I am looking for a crystal among 11 crystals of four elements whose maximum zone-centre phonon frequency without LO shift is 801 cm⁻¹, within 20 cm⁻¹. Each candidate is calculated in turn with MACE-MPA-0 in MACE 0.3.16. The following table gives the known mean atomic mass for every candidate.

| candidate | structure | mean atomic mass (u) |
|---|---|---|
| RbLaIrO4 | I4mm | 69 |
| Ba2ZnSO6 | Fm-3m | 47 |
| NiPtSiGe | P2_1/m | 89 |
| La2CdSiO6 | P4/mmm | 51 |
| Sc2TaNbO8 | C2 | 41 |
| K4VSbO6 | P3 | 35 |
| Al3Ga5As4P4 | R3m | 53 |
| RbLiTa2O6 | Pmm2 | 55 |
| CoCuAgIr | P3m1 | 106 |
| TaZn2AlO6 | Fm-3m | 43 |
| Zr2HfPb3S9 | P3m1 | 85 |

The choice is guided by earlier results for crystals of four elements. In these, crystals with a higher mean atomic mass mostly have a lower maximum zone-centre phonon frequency without LO shift.

The calculation for Ba2ZnSO6, the first candidate, gives 582 cm⁻¹. Below target. The next choice is K4VSbO6, with a lower mean atomic mass of 35 u, giving 805 cm⁻¹. This is the crystal that was looked for, so the search ends here.